Here we search for a surface energy of 0.85 J/m², within 0.09 J/m², among 11 films with (10-10) faces. Candidates are calculated one at a time with PET-OMat-S in UPET 0.3.1. The following table shows the mean nearest-neighbour distance for all candidates, known from earlier calculations.

| candidate | crystal structure | film | mean nearest-neighbour distance (Å) |
|---|---|---|---|
| Pb6SeS5(10-10) | P-3m1 | 3.6 Å | 2.6668 |
| Ru(10-10) | hcp | 7.1 Å | 2.6171 |
| TiCrSb2(10-10) | P-3m1 | 14.0 Å | 2.7337 |
| SnPb2Te2Se(10-10) | P-3m1 | 11.8 Å | 3.0171 |
| LaZnNi(10-10) | P-62m | 18.9 Å | 2.7228 |
| Ta2NbN3(10-10) | P-62c | 13.5 Å | 2.0580 |
| TiWN2(10-10) | P-3m1 | 4.9 Å | 2.0686 |
| HfNi2Sb(10-10) | P6_3/mmc | 7.3 Å | 2.4333 |
| ZnO(10-10) | wurtzite | 11.4 Å | 1.9458 |
| CoCu2Au3Sn6(10-10) | P-3m1 | 7.2 Å | 2.6379 |
| NiPdSi(10-10) | P-62m | 5.3 Å | 2.3364 |

Earlier results tell us something useful here: among films with (10-10) faces, the surface energy is mostly lower when the mean nearest-neighbour distance is larger. The choice of candidates follows this trend.

For HfNi2Sb(10-10), our first candidate, the calculation gives 1.85 J/m². We need a lower result, which points to a larger mean nearest-neighbour distance. TiCrSb2(10-10), with 2.7337 Å, gives 0.93 J/m². The result is within the tolerance, and this crystal is the one the search was after.